**The film height of SbAsTe2S (single layer) as a function of the biaxial strain in its plane**

Using VASP 6.6.1 with PBE, we search for the biaxial strain in its plane at which the film height of SbAsTe2S (single layer) equals 6.787 Å to within 0.010 Å. Keep in mind that runs are possible at -2, -1, 0, +1 and +2 % and at no other settings.

Our starting point is +1 %. There the result is 6.603 Å. This is too low, and a single run does not tell us which way to go, so we make a second run at +2 %. It gives 6.540 Å. Fitting a straight line to the last two points, we expect the target at roughly −1.9 %. The closest available choice, −2 %, yields 6.792 Å. Since this falls within the tolerance, the search ends after three runs.